The minimum direct gap of YSc4In3N8 (Pm) depends on the biaxial strain in the (001) plane. Using HSE06 in VASP, we search for the setting that brings it to 2.03 eV, within 0.01 eV. The crystal structures had been relaxed with r2SCAN before these calculations. Each run must use one of the following settings: -1.6, -0.8, 0, +0.8 and +1.6 %.

The first run, at 0 %, gives 2.09 eV.

The value is above the target, and one run alone does not indicate the direction of change. A second run at -1.6 % gives 1.98 eV.

A straight line through the last two runs reaches the target at about -0.87 %. The nearest available setting is -0.8 %, which gives 2.04 eV.

With this value the target of 2.03 eV is met within the tolerance, and the search is finished.